To find which of 11 films with (110) faces comes within 0.030 J/m² of a surface energy of 0.528 J/m², I ran PET-MAD-S 1.6+D3(BJ) in UPET for one candidate at a time. For each candidate, the mean nearest-neighbour distance is known from previous calculations:

| candidate | crystal structure | film | mean nearest-neighbour distance (Å) |
|---|---|---|---|
| RbK2Cl3(110) | I4/mmm | 6.3 Å | 3.1101 |
| NbAs(110) | I4_1md | 6.1 Å | 2.5512 |
| TiO2(110) | P4_2/mnm | 12.9 Å | 1.8617 |
| CdS(110) | zinc blende | 8.4 Å | 2.4750 |
| Ba2S3(110) | I4_1md | 4.3 Å | 2.6188 |
| ZrGeTe4(110) | Cmc2_1 | 11.6 Å | 2.7294 |
| Ga2BiSb(110) | I-42d | 4.5 Å | 2.6499 |
| Ba2CaMoO6(110) | Fm-3m | 12.0 Å | 2.1157 |
| Ga2AsP(110) | Pmc2_1 | 6.9 Å | 2.3252 |
| InSb(110) | zinc blende | 6.9 Å | 2.8110 |
| CaSeO3(110) | Pnma | 7.8 Å | 1.8123 |

Earlier results for films with (110) faces point to a rule that holds for most of them: a larger mean nearest-neighbour distance goes with a lower surface energy. The candidates were picked on that basis.

The first candidate is TiO2(110), with a surface energy of 0.851 J/m².

That is too high, so the next candidate has a larger mean nearest-neighbour distance: Ba2CaMoO6(110), at 2.1157 Å. It gives 1.273 J/m².

Against the rule of thumb, Ba2CaMoO6(110) moved the value away from the target. The mean nearest-neighbour distance evidently does not decide alone. I continued from there. Since the value is too high, the next choice is Ga2BiSb(110), whose mean nearest-neighbour distance is larger at 2.6499 Å. The result is 0.509 J/m².

This is the crystal I was looking for, so the search ends here.